Out of 12 crystals that contain chlorine, the goal is one with a formation energy of −0.38 eV/atom, within 0.05 eV/atom. Candidates are calculated one after another with revPBE in SIESTA.

The volume per atom of every candidate is available from previous calculations, listed below.

```
candidate,volume per atom (Å³)
CuAg3Cl4 (P-43m),26.49
Na2YAuCl6 (Fm-3m),30.54
Cu3AgCl4 (P-43m),22.67
LaCuPCl (R3m),33.55
Ti4HCl (P2/m),14.77
InAgPCl (P3m1),28.61
V4HCl (P-1),12.45
LaCuSbCl (R3m),39.79
LaCuNCl (R3m),24.50
Ni4HCl (P2/m),12.85
LaCuAsCl (R3m),35.55
CoNiPCl (P3m1),16.46
```

A rule of thumb from earlier work on crystals that contain chlorine: where the volume per atom is larger, the formation energy is mostly lower. This guides the choice here.

Starting with LaCuAsCl, the result is −0.86 eV/atom.

That is too low, so the next candidate should have a smaller volume per atom: InAgPCl, with 28.61 Å³. It gives −0.39 eV/atom.

So this crystal is the one, found after two runs.